The task is to find, among 9 crystals of space group P-6m2 that contain selenium, one whose band gap is 0.70 eV to within 0.05 eV. Each candidate is calculated in turn with PBE in Quantum ESPRESSO. The atomic positions and cell shapes come from an earlier relaxation with PBEsol.

The following table gives the known mean atomic mass of each candidate.

```
candidate   mean atomic mass (u)
Cu3Te2Se                    87.5
Ti2Se2O                     53.9
K6SeC                       40.7
Ca4Sb2Se                    69.0
Pb6SeS5                    123.5
RbNaLi2Se4                  54.8
Cu3SeS2                     55.6
Y2Se2S                      73.6
Ca4As2Se                    55.6
```

For crystals of space group P-6m2 that contain selenium, earlier results suggest that the band gap tends to be larger when the mean atomic mass is higher. We let this guide the search.

We start with Ca4Sb2Se. The calculation gives 1.12 eV.

We are above the target, so we move to Ti2Se2O, with a lower mean atomic mass of 53.9 u. Its result is 0.00 eV.

The result is below the target. The next candidate should have a higher mean atomic mass, so we take Ca4As2Se (55.6 u) and obtain 1.19 eV.

This is too high, so we turn to a crystal with a lower mean atomic mass: RbNaLi2Se4, with 54.8 u. It gives 0.67 eV.

Since this crystal meets the target, the search is finished after four runs.